This entry records a search over biaxial strain in the (001) plane for TaNbAs2 (Imm2). The target is an in-plane stress of 8.496 GPa, within 0.800 GPa, and each run is an HSE06 calculation in VASP 6.6.1. The available runs cover -2.4, -1.2, +1.2 and +2.4 % and nothing in between.

At +1.2 % the result is 4.080 GPa.

At this point the value was too low, and it is known that more stretching needs more tensile stress. Following that, I tried +2.4 %, which gave 7.987 GPa.

This lies close enough to the target of 8.496 GPa, and I stopped after two runs.